We ask at which thickness of a hydrogen-capped film with (110) faces the band gap of SiC (zinc blende) reaches 2.5 eV, within 0.1 eV, and answer this with PBE calculations in VASP 6.6.1. No settings other than 4.7, 6.2, 7.8 and 9.3 Å were considered in the runs.

At 4.7 Å, the initial run returns 2.7 eV. A value that is too high at the very end of the range leaves only one direction open. The search accordingly moves to 7.8 Å, where the result is 2.1 eV. The runs at 4.7 Å and 7.8 Å enclose the target. A calculation at 6.2 Å, between them, gives 2.5 eV. That result is close enough to the target, so no further runs are needed. In total the search took three runs.